### Adjusting the biaxial strain in the (001) plane to set the density of Si4GeC3 (P-43m)

To determine at which biaxial strain in the (001) plane the density of Si4GeC3 (P-43m) comes to 3.511 g/cm³ (within 0.008 g/cm³), we performed a series of PBEsol calculations with GPAW. Runs can be carried out only at 0, +1, +2 and +3 %, with no intermediate settings.

We began at 0 %, which yields 3.616 g/cm³. So far the value is too high. It is known that stretching a crystal usually lowers its density, and the search therefore continues with +2 %, for which we obtain 3.533 g/cm³. According to a linear estimate from the last two runs, the target is reached at about +2.5 %. At +3 %, the closest available setting, we find 3.493 g/cm³. Between the neighbouring settings +2 % and +3 %, the result passes through the target of 3.511 g/cm³, yet neither of them lies within the tolerance. The setting +3 % comes closest, giving 3.493 g/cm³, and a straight line between the two results reaches the target at about +2.5 %.